Here we look for a crystal with an effective electron mass of 0.717 mₑ, within 0.040 mₑ, among 11 crystals that contain zinc. One candidate at a time is calculated with PBEsol+D3(BJ) using GPAW. For the geometry, the structures were taken as relaxed earlier with r2SCAN.

Before we start, let's look at the band gap of each candidate, as found in earlier calculations.

| candidate | structure | band gap (eV) |
|---|---|---|
| Zn4BeSe5 | I-4 | 1.663 |
| ZnSiCl6 | P-3 | 1.841 |
| ZnPb2O3 | C2/m | 1.814 |
| ZnSiCl6 | P3 | 1.837 |
| Zn2CdTe3 | Cmc2_1 | 0.933 |
| ZnCdSeS | P3m1 | 0.682 |
| Mg2Zn2SiSnO8 | Imm2 | 1.925 |
| Zn4SiSnO8 | F-43m | 1.369 |
| ZnCd3Se4 | Pm | 0.531 |
| Zn5HgS6 | Pm | 1.232 |
| ZnIn2SnO6 | R3 | 1.223 |

Earlier results for crystals that contain zinc show that those with a larger band gap mostly have a larger effective electron mass. We can use this to guide the choice.

To start, we calculate ZnSiCl6 (P3) and obtain 1.175 mₑ. Because the result is too high, we choose Zn4SiSnO8, whose band gap of 1.369 eV is smaller. Its result is 0.241 mₑ. Next, we draw a straight line through the last two results. It meets the target near a band gap of 1.608 eV, so we take Zn4BeSe5, the closest remaining candidate at 1.663 eV, and get 0.119 mₑ. The result for Zn4BeSe5 moved away from the target, against the rule of thumb. So band gap is not all that counts, and the search continues. Because the result is too low, we choose ZnPb2O3, whose band gap of 1.814 eV is larger. Its result is 0.716 mₑ. Here we have found the crystal we wanted, after four runs.